For HfWN2 (P-6m2), the thickness of a film with (11-20) faces is to be found at which the mean nearest-neighbour distance equals 2.0767 Å within 0.0005 Å. To this end, a series of calculations is performed in UPET with PET-OMAD-S. Runs were possible at 4.4, 5.9, 7.4 and 8.8 Å only, and the discussion below is confined to these settings.

At 4.4 Å, the initial calculation yields a value of 2.0754 Å. An extreme setting was chosen for the first run, and the result falls short of the target. Consequently the search is confined to one side of the range. The next run, at 7.4 Å, returns 2.1046 Å.

The target therefore lies between the results at 4.4 Å and 7.4 Å, so the next calculation is made at 5.9 Å, between these two settings. It gives 2.0767 Å. The result agrees with the target of 2.0767 Å to within the tolerance, so no further runs are required.

For reference, the following table lists every run in the sequence in which it was performed.

```
thickness (Å)  mean nearest-neighbour distance (Å)
4.4                                         2.0754
7.4                                         2.1046
5.9                                         2.0767
```